We want to find the strain along [010] under uniaxial stress at which Hf2W (Cmmm) has a density of 15.639 g/cm³, give or take 0.010 g/cm³. To get there we run PBEsol calculations in VASP 6.6.1. The settings we can run are -1.2, 0, +1.2 and +2.4 %, and those are the only ones available to us.

A first run at 0 % gives 15.802 g/cm³.

The result is too high. It helps to recall that stretching a crystal usually lowers its density. Following that, we try +1.2 %, which gives 15.720 g/cm³.

If we draw a straight line through the last two points, it hits the target near +2.4 %. So we run at +2.4 %, the closest available setting, and get 15.632 g/cm³.

This result is close enough to the target of 15.639 g/cm³, which ends the search.